Here we search for the biaxial strain in the (001) plane at which the volume per atom of CeO2 (fluorite) equals 13.455 Å³ to within 0.040 Å³, using PBEsol in CP2K. We can only run the calculation at -2, -1, 0, +1 and +2 %.

We start at 0 %, which gives 13.250 Å³.
So far the result is too low. We know that stretching a crystal usually gives it more volume, and that points the search toward +1 %. The run with +1 % gave 13.434 Å³.
This meets the target of 13.455 Å³ within the tolerance, so no further runs are needed.